**The density across crystals that contain phosphorus and the search for a desired value**

The question is which of 14 crystals that contain phosphorus has a density of 3.72 g/cm³, to within 0.30 g/cm³. The density is calculated for one candidate at a time with VASP 6.6.1 at the PBEsol level.

The following table lists the known mean atomic mass of all candidates.

<table>
<tr><th>candidate</th><th>mean atomic mass (u)</th></tr>
<tr><td>Ir2P (antifluorite)</td><td>138.47</td></tr>
<tr><td>GaInSbP (Pmm2)</td><td>84.32</td></tr>
<tr><td>GaIn3P4 (Pmmm)</td><td>67.26</td></tr>
<tr><td>Fe2BiPO6 (R3m)</td><td>44.76</td></tr>
<tr><td>ZnP2 (P4_12_12)</td><td>42.44</td></tr>
<tr><td>AlSbAsP (Cm)</td><td>63.66</td></tr>
<tr><td>Ga4InSb2P3 (Cm)</td><td>73.02</td></tr>
<tr><td>TaVBe2P2 (P-6m2)</td><td>51.98</td></tr>
<tr><td>Ta2NbP3 (Amm2)</td><td>91.29</td></tr>
<tr><td>Ga7Sb3P4 (R3m)</td><td>69.80</td></tr>
<tr><td>Sc2InAs2P (P-6m2)</td><td>64.26</td></tr>
<tr><td>Al3InAs2P2 (C2)</td><td>50.94</td></tr>
<tr><td>YPS4 (I-4)</td><td>41.35</td></tr>
<tr><td>Na3PN2O6 (Imm2)</td><td>18.66</td></tr>
</table>

Earlier results for crystals that contain phosphorus show that those with a higher mean atomic mass mostly have a higher density, and this guides the choice of candidate. For Ir2P, the first crystal calculated, the density is 16.23 g/cm³. The value lies above the target, and YPS4, whose mean atomic mass of 41.35 u is lower, is tried next. The result is 3.11 g/cm³. A straight line through the last two results puts the target at a mean atomic mass of about 45.87 u. Of the remaining candidates, Fe2BiPO6 comes nearest (44.76 u), and it gives 6.20 g/cm³. Being too high, the result points towards a lower mean atomic mass. The choice falls on ZnP2 (42.44 u), which gives 3.64 g/cm³. This crystal therefore meets the requirement, and the search is complete.